### The density of crystals of space group P-43m compared with a target value

Among 13 crystals of space group P-43m, a crystal with a density of 7.5 g/cm³, within 0.2 g/cm³, is sought. Calculations with PET-OMat-S in UPET 0.3.1 are carried out for one candidate after another.

Below, the mean atomic mass, already known for every candidate, is listed.

```
candidate	mean atomic mass (u)
Mg3CdTe4	87
Ti4PdPt3Ge4	98
NaAg3Cl4	61
Sn3C5	52
Y4Sb2Te3	109
Mg3Pd3As4	69
LuY3Ni4Sb4	97
Al3GaP4	34
Na3Li4AgSe4	43
Al4P3N	27
ErY3Ni4Sb4	96
In4As3P	89
Cu3BiS4	66
```

In the earlier results for crystals of space group P-43m, the density was mostly higher for crystals whose mean atomic mass is higher. This trend guided the order in which candidates were examined.

The calculation for the first candidate, Na3Li4AgSe4, yields 3.3 g/cm³. A crystal with a higher mean atomic mass is required, as the last value is too low. LuY3Ni4Sb4, whose mean atomic mass is 97 u, yields 7.6 g/cm³. The target 7.5 g/cm³ is thereby met, so this crystal was taken as the one looked for.